Strain along [11-20] under uniaxial stress needed for a given volume per atom in LiTaO3 (R3c)

Calculations with PBEsol, run in VASP, were used to find the strain along [11-20] under uniaxial stress that brings the volume per atom of LiTaO3 (R3c) to 10.40 Å³, allowing a deviation of 0.01 Å³. For this question the available runs cover -2, -1, 0, +1 and +2 % only.

The opening run is made at 0 % and comes out at 10.53 Å³.

So far the result is too high. It is known that stretching a crystal usually gives it more volume, so -2 % is the natural next step, and it gives 10.41 Å³.

This result lies within the tolerance, and the search ends.